There are 16 crystals of three elements to choose from. We look for one with a minimum direct gap of 1.592 eV, within 0.200 eV, calculating one candidate at a time with PBE0@PBE in GPAW. A separate relaxation with r2SCAN supplied the crystal structures.

The candidates and their known mean atomic masses appear in the table.

| candidate | structure | mean atomic mass (u) |
|---|---|---|
| Zn3CdO4 | Amm2 | 46.57 |
| K2PdF4 | P4/mmm | 37.23 |
| Ca2PI | R-3m | 59.51 |
| AlIn2Sb3 | Imm2 | 103.65 |
| Na3Ag3As2 | R-3m | 67.80 |
| LuYO3 | P3m1 | 62.37 |
| SrHfO3 | cubic perovskite | 62.82 |
| KAu3S2 | C2/m | 115.69 |
| Si2GeO6 | C222 | 24.98 |
| ZrHfO4 | Cmmm | 55.62 |
| AlGaS3 | Cc | 38.58 |
| Si3Ge3N8 | Pm | 29.59 |
| LiInSe2 | I-42d | 69.93 |
| Al4GaP5 | Imm2 | 33.25 |
| Pb3Te2Se | P-3m1 | 159.30 |
| Si2SnN4 | Imma | 32.99 |

Among crystals of three elements, a higher mean atomic mass has in earlier results mostly gone together with a smaller minimum direct gap. The search draws on this tendency.

Starting with K2PdF4, we obtain 4.067 eV. Since the value is too high, the next candidate should have a higher mean atomic mass. For LiInSe2 (69.93 u), the result is 3.136 eV. A linear estimate gives a mean atomic mass of about 124.16 u for the target. Of the candidates left, KAu3S2 lies closest, at 115.69 u. It gives 2.881 eV. The result exceeds the target. We therefore turn to Pb3Te2Se, whose mean atomic mass of 159.30 u is higher. Its value is 1.544 eV. This value is close enough to the target of 1.592 eV. The search among the crystals ends here.